# Which of the crystals that contain zirconium meets a target formation energy

Calculations with MACE-MPA-0 in MACE search 8 crystals that contain zirconium for a formation energy of -2.8789 eV/atom, within 0.0800 eV/atom, one candidate at a time. Earlier calculations supply the mean nearest-neighbour distance for all candidates, and the table below lists them.

\begin{tabular}{lr}
\hline
candidate & mean nearest-neighbour distance (Å) \\
\hline
ZrHfNb2N4 (Pmm2) & 2.2358 \\
Zr2HfTiS8 (C2/m) & 2.5017 \\
ZrTi2O6 (P-3m1) & 2.0660 \\
Ca3ZrAs2C (P-6m2) & 2.6708 \\
ZrHfTi2Si4 (Pm) & 2.5223 \\
ZrHfSn2O6 (P4/mmm) & 2.2414 \\
ZrHfGe2O8 (I-4m2) & 1.8261 \\
Li4ZrHfO6 (C2) & 2.0904 \\
\hline
\end{tabular}

Among crystals that contain zirconium, a larger mean nearest-neighbour distance mostly goes with a higher formation energy, as earlier results show. The search uses this to pick candidates.

We begin with Ca3ZrAs2C and obtain -0.5044 eV/atom. Since the value is too high, the search moves to ZrTi2O6, whose mean nearest-neighbour distance is smaller at 2.0660 Å. Its result is -3.0886 eV/atom. A linear estimate calls for a mean nearest-neighbour distance of about 2.1151 Å. The nearest candidate still untried is Li4ZrHfO6, at 2.0904 Å, and its result is -2.8919 eV/atom. This meets the target of -2.8789 eV/atom, so this crystal is the one sought.